To find which of 9 crystals of three elements has a band gap within 0.08 eV of 1.96 eV, I calculated the candidates in turn with HSE06, using VASP. Before these calculations I had relaxed the crystal structures with PBE+D3(BJ). For guidance I used the known mean atomic mass of each candidate, given in this table.

```
candidate  structure  mean atomic mass (u)
TiZnSb2          R3m                  89.2
Sn3Se2S4        P3m1                  71.4
Sn2Te3Se          Cm                 116.5
Bi7SbTe12        R3m                 155.8
TaReS4            Pm                  82.6
B4PN3           Pmm2                  14.5
Al2SeS        P6_3mc                  41.2
Ga2SeS          P3m1                  62.6
HfSnI8            P2                 131.2
```

For crystals of three elements, previous results suggest that a higher mean atomic mass tends to mean a smaller band gap, and I picked candidates accordingly.

1. For TaReS4, my first calculation, I got 1.12 eV.
2. As the last result was too low, the search moved to a lower mean atomic mass and took B4PN3 (14.5 u), giving 2.13 eV.
3. A linear estimate from the two latest results gives a mean atomic mass near 26.0 u. I picked Al2SeS, whose mean atomic mass of 41.2 u is closest, and found 1.93 eV.

Al2SeS comes out at 1.93 eV, so the search ended there, after three runs in all.